Calculations with G0W0@PBE in VASP were made one candidate at a time to find which of 12 crystals with the rock-salt structure had a minimum direct gap of 8.0 eV, with a tolerance of 0.2 eV. The calculations started from structures that had already been relaxed with PBE.

Before the search, the mean atomic mass of every candidate was available. These values are listed in the table that follows.

```json
[
  {"candidate": "RbCl", "mean atomic mass (u)": 60.5},
  {"candidate": "CaSe", "mean atomic mass (u)": 59.5},
  {"candidate": "BaS", "mean atomic mass (u)": 84.7},
  {"candidate": "SrS", "mean atomic mass (u)": 59.8},
  {"candidate": "NaCl", "mean atomic mass (u)": 29.2},
  {"candidate": "LiBr", "mean atomic mass (u)": 43.4},
  {"candidate": "GeTe", "mean atomic mass (u)": 100.1},
  {"candidate": "CsCl", "mean atomic mass (u)": 84.2},
  {"candidate": "CdS", "mean atomic mass (u)": 72.2},
  {"candidate": "KF", "mean atomic mass (u)": 29.0},
  {"candidate": "SrO", "mean atomic mass (u)": 51.8},
  {"candidate": "TlI", "mean atomic mass (u)": 165.6}
]
```

In choosing among the candidates, use was made of earlier results for crystals with the rock-salt structure: those with a higher mean atomic mass had mostly shown a smaller minimum direct gap.

A first calculation, for TlI, gave a minimum direct gap of 3.3 eV. This was too low, so a crystal with a lower mean atomic mass was taken next: BaS, whose mean atomic mass was 84.7 u. It gave 3.7 eV. Since the result was too low, the search moved to KF, a crystal with a lower mean atomic mass of 29.0 u. Its value was 9.5 eV. A straight line through the last two results put the target at a mean atomic mass of about 43.4 u. Of the candidates left, LiBr came nearest, at 43.4 u, and it gave 7.1 eV. By a linear estimate through the last two results, the target lay at a mean atomic mass of about 38.0 u. Of those not yet calculated, NaCl, at 29.2 u, came closest. It gave 7.9 eV. It was thus the crystal that had been looked for, with a result matching the target of 8.0 eV.